The aim is to find the pressure at which the lattice parameter a of Ga2GeTe4 (R-3m) reaches 3.8573 Å, within 0.0040 Å. This is determined by calculations with r2SCAN+D3(BJ) in VASP 6.6.1. Calculations are available only at 0, 1.5, 3 and 4.5 GPa.

The first run, at 0 GPa, gave 3.9363 Å.

As the result is too high and pressure usually shortens the lattice parameters, the search was moved accordingly. With 1.5 GPa, 3.8998 Å was obtained.

From a straight line through the last two points, the target is expected at approximately 3.2 GPa, so the nearest available setting, 3 GPa, was used next, giving 3.8707 Å.

Since the target was approached but not reached, the setting was taken further to 4.5 GPa, where 3.8486 Å was obtained.

It was found that 3.8573 Å falls between the results for 3 GPa and 4.5 GPa, which are neighbouring settings, while neither result is within the tolerance. The search was therefore ended without a match. 4.5 GPa is the closest, at 3.8486 Å. A linear estimate places the target at about 3.9 GPa.